At which pressure does the minimum direct gap of GaAs (zinc blende) come to 0.560 eV, within 0.040 eV? We find out with PBEsol in GPAW. Only a fixed set of settings is available: 0, 2, 4, 6 and 8 GPa.

Run one uses 8 GPa and yields 1.082 eV. The first run used a setting at one end of the range and gave a value that is too high. Only settings on one side remain. The next run therefore uses 4 GPa, which gives 0.760 eV. The linear estimate from the last two runs is about 1.5 GPa. The nearest setting we can use is 2 GPa. The result is 0.578 eV. We are within the tolerance now, and the search stops after three runs.